# Finding the right density among crystals that contain silicon

Which of 13 crystals that contain silicon has a density of 6.332 g/cm³, within 0.200 g/cm³? We calculate the density for one candidate at a time with PET-OMAD-S in UPET 0.3.1.

The candidates and their known mean atomic mass are as follows.

| candidate | mean atomic mass (u) |
|---|---|
| TiPtSiGe (Pmn2_1) | 85.92 |
| ZrHf3Si8 (Cm) | 70.95 |
| Si2Ge4SnPb (Fmm2) | 84.07 |
| SiC (Cc) | 20.05 |
| Sc3Si6N11 (P4bm) | 22.87 |
| ZrMoSi2 (Pmmm) | 60.84 |
| Si3Sn (Fmm2) | 50.74 |
| Zr3HfSi4 (Pmm2) | 70.56 |
| ZrHfSi2 (Pmmn) | 81.47 |
| SiGeSn4N8 (Pm) | 49.12 |
| Si2Ge9Sn (Cm) | 69.05 |
| Si11Ge (C2) | 31.80 |
| La2CdSi (Amm2) | 104.58 |

Looking at earlier results for crystals that contain silicon, a higher mean atomic mass usually comes with a higher density. The search makes use of this.

Our first calculation, for Zr3HfSi4, yields 6.682 g/cm³.

Too high, so a lower mean atomic mass is called for. The next choice is ZrMoSi2, at 60.84 u, and it yields 6.447 g/cm³.

That makes it the crystal the search was after, and it ends after two runs.